Which of 10 crystals of space group Cmcm has a longitudinal speed of sound of 5.01 km/s, within 0.20 km/s? The longitudinal speed of sound is calculated with PBEsol in Quantum ESPRESSO 7.5, one candidate at a time.

The table below lists the candidates together with their mean nearest-neighbour distance, as obtained in earlier calculations.

| candidate | mean nearest-neighbour distance (Å) |
|---|---|
| ZrNi | 2.6174 |
| InBr | 2.9895 |
| TiAl2 | 2.7199 |
| TlCl | 2.9436 |
| SrSi | 2.8420 |
| ScVO4 | 1.7671 |
| VAlO4 | 1.7378 |
| VInO4 | 1.7773 |
| CsSrCl3 | 2.9690 |
| VGaO4 | 1.7501 |

The choice is guided by earlier results for crystals of space group Cmcm, in which the longitudinal speed of sound is mostly lower where the mean nearest-neighbour distance is larger.

A first calculation is made for VInO4, giving 5.42 km/s. Since the result is too high, a larger mean nearest-neighbour distance is required. The candidate ZrNi (2.6174 Å) gives 5.10 km/s. For ZrNi, 5.10 km/s is found, which satisfies the target. In all, two runs were required.